At which share of Te replaced by S does the lattice parameter c of Ge3Sn2Te3Se2 (Cm) equal 5.995 Å, within 0.004 Å? PBEsol calculations in GPAW 26.7.0 are used to answer this. Runs are available at 0, 33.3, 66.7 and 100 % and at no intermediate or further settings.

The first calculation is done at 33.3 % and gives 5.987 Å. The first value is under the target. To find which way to go, 100 % is tried next, which gives 5.815 Å. The last step went in the wrong direction, so the next run is at 0 %, on the other side. It gives 6.006 Å. The results for the neighbouring settings 0 % and 33.3 % enclose 5.995 Å, but both miss it by more than the tolerance. The search therefore finds no suitable setting. The closest value is 5.987 Å for 33.3 %, and a straight line between the two results gives about 19 %.